The aim is to find the biaxial strain in the (001) plane at which the minimum direct gap of GaAlN2 (P-4m2) reaches 4.289 eV, within 0.008 eV. This is determined by calculations with G0W0@PBE in VASP 6.6.1. These calculations used structures relaxed in advance with PBEsol. The setting can take only the values 0, +0.8, +1.6 and +2.4 %, and no others are available for calculation.

The first run, at 0 %, gives 4.306 eV. At the limit of the range the value obtained was higher than required. The search therefore moves inward to +1.6 %, for which the calculation gives 4.225 eV. The results at 0 % and +1.6 % bracket the target. The intermediate setting +0.8 % gives 4.268 eV. The search ended without a matching setting. The results for 0 % and +0.8 %, adjacent among the available settings, bracket the target of 4.289 eV, yet both lie outside the tolerance. The nearest result, 4.306 eV, belongs to 0 %, and a straight line between the two results reaches the target at approximately +0.36 %.

In order of execution, the runs were as follows.

<table>
<tr><th>strain (%)</th><th>minimum direct gap (eV)</th></tr>
<tr><td>0</td><td>4.306</td></tr>
<tr><td>1.6</td><td>4.225</td></tr>
<tr><td>0.8</td><td>4.268</td></tr>
</table>